The search covers 9 crystals of space group P-4m2 that contain chlorine and seeks a mean nearest-neighbour distance of 3.2218 Å, within 0.0100 Å. The mean nearest-neighbour distance of each candidate is calculated separately with PBE in the unnamed plane-wave code. The candidates and their known mean atomic mass are listed in the table below.

```
candidate	mean atomic mass (u)
Cs2Sr2I3Cl3	93
Cs3RbPt2Cl12	72
Cs2Pb2I3Cl3	117
Cs2Cd2I3Cl3	98
K2Cd2I3Cl3	79
Cs2Sn2I3Cl3	99
Rb2Cd2I3Cl3	88
Tl2Cd2I3Cl3	112
Cs2Ge2I3Cl3	90
```

The choice of candidates is guided by earlier results for crystals of space group P-4m2 that contain chlorine, in which a higher mean atomic mass mostly coincides with a larger mean nearest-neighbour distance.

1. The first candidate is Cs2Sn2I3Cl3, with a mean nearest-neighbour distance of 3.1780 Å.
2. To raise the value, the next candidate is Tl2Cd2I3Cl3, with a higher mean atomic mass of 112 u. Its result is 2.9387 Å.
3. Against the rule of thumb, the result for Tl2Cd2I3Cl3 lies further from the target. The mean atomic mass alone does not determine the outcome, so the search proceeds. Because the result is too low, Cs2Pb2I3Cl3 is calculated next. Its mean atomic mass of 117 u is higher, and it yields 3.2198 Å.

The crystal therefore meets the requirement, and no further candidate is examined.